The task: find the pressure at which WMo3Se2S6 (Cm) has an effective hole mass of 0.62 mₑ, within 0.01 mₑ. We calculate with PBE in CP2K. All structures here are relaxed beforehand with r2SCAN+D3(BJ). Runs are available at 0, 2, 4 and 6 GPa and at no other setting, so the answer must be one of these.

We begin at 0 GPa, which gives 0.79 mₑ. Our first choice is the setting at one end of the range, and the result is too high. Only one side is left to search. We continue with 2 GPa, which gives 0.71 mₑ. We fit a straight line to the last two runs and read off about 4.2 GPa. The run at 4 GPa, nearest to that, gives 0.66 mₑ. A straight line through the last two runs reaches the target at about 5.6 GPa. The nearest available setting is 6 GPa, which gives 0.62 mₑ. With this value inside the tolerance, the search is complete after four runs.